Calculations with PBEsol in SIESTA 5.4.2 are used to find the biaxial strain in the (110) plane at which TiPtGe (half-Heusler) has a mean nearest-neighbour distance of 2.543 Å, within 0.003 Å. Calculations can be carried out at -3, -1.5, 0, +1.5 and +3 % and at no other settings.

A value of 2.571 Å results from the initial run at +1.5 %. The value obtained so far is too high. Since stretching a crystal usually moves its atoms apart, 0 % was run next, and 2.570 Å was obtained.

Since the target was approached but not reached, the next run is made further on, at -1.5 %, giving 2.543 Å. The tolerance is met, and the search is concluded after three runs.